For 12 crystals of two elements, the aim is to find one with a band gap of 0.973 eV (tolerance 0.200 eV). The band gap was obtained one candidate at a time, using HSE06 in VASP. The structures used were not relaxed with the present method but had been relaxed earlier with r2SCAN. The known values of mean atomic mass for all candidates are given in the following table.

```
candidate  structure  mean atomic mass (u)
BaPt       NiAs type                 166.2
Ge3Sn           P3m1                  84.1
YP         CsCl type                  59.9
ZrSe2       P4_2/nmc                  83.1
Bi2Se3          R-3m                 131.0
B4C             R-3m                  11.1
FeF2          rutile                  31.3
FeTe2           Pnnm                 103.7
TiPt            R-3m                 121.5
GeC           P6_3mc                  42.3
SnO2           I-42d                  50.2
B6O             R-3m                  11.6
```

For crystals of two elements, earlier results show that a higher mean atomic mass mostly goes with a smaller band gap. This was used to guide the choice.

Starting with SnO2, a value of 4.015 eV is found. The value is too high. A candidate with a higher mean atomic mass, Bi2Se3 at 131.0 u, was calculated next and yields 0.000 eV. A straight line through the last two results puts the target at a mean atomic mass of about 111.4 u. Of the remaining candidates, FeTe2 comes nearest (103.7 u), and it gives 1.103 eV. This is therefore the crystal that was being looked for, with the target of 0.973 eV met within tolerance.